You wanted to know what biaxial strain in the (001) plane brings the density of AlF3 (ReO3 type) to 3.09 g/cm³, give or take 0.01 g/cm³. I ran PBEsol calculations in ABINIT to find out. The set-up only allows runs at -2, -1, 0, +1 and +2 %, so I can't check any intermediate values.

Starting at 0 %, I obtained 2.98 g/cm³. Because stretching a crystal usually lowers its density, a value that is too low tells you which side of the range to search. I therefore went to -2 % and got 3.09 g/cm³. That falls within the tolerance, so no further runs were needed.